## A screen of crystals of space group Cmc2_1 for a given band gap

The aim is to find, among 9 crystals of space group Cmc2_1, one with a band gap of 1.67 eV (tolerance 0.10 eV). Candidates are calculated one by one using PBE in the unnamed code. Values of mean nearest-neighbour distance from earlier calculations are listed for every candidate below.

```
candidate	mean nearest-neighbour distance (Å)
TaAlO4	1.85
B3P2N	1.72
TaVO4	1.93
ScTaO4	1.97
Sr2YInTe5	3.01
Zn2CdO3	2.03
Cd2HgS3	2.57
Na2SiO3	1.86
NiRu3	2.62
```

Among crystals of space group Cmc2_1, a larger mean nearest-neighbour distance has mostly gone with a smaller band gap in earlier results. The search used this as a guide.

1. A first calculation for Zn2CdO3 returns 0.28 eV.
2. Too low. Moving to a smaller mean nearest-neighbour distance, the search takes B3P2N, at 1.72 Å, which returns 1.70 eV.

The result lies within the tolerance, which makes this the crystal being looked for.